# Tuning the longitudinal speed of sound of GaBAs2 (P-4m2) by biaxial strain in the (001) plane

At which biaxial strain in the (001) plane does the longitudinal speed of sound of GaBAs2 (P-4m2) reach 5.70 km/s, within 0.02 km/s? This was determined by PBEsol calculations in Quantum ESPRESSO. The available settings are limited to -2.4, -1.2, 0, +1.2 and +2.4 %.

Starting at -1.2 %, the calculation returns 5.98 km/s.

As the value exceeds the target and the direction is not yet known, the next run is placed at +1.2 %. It gives 5.80 km/s.

A straight line through the last two runs reaches the target at about +2.5 %. The nearest available setting, +2.4 %, gives 5.71 km/s.

As this lies within the tolerance around the target value, 5.70 km/s, the search stops here after three runs.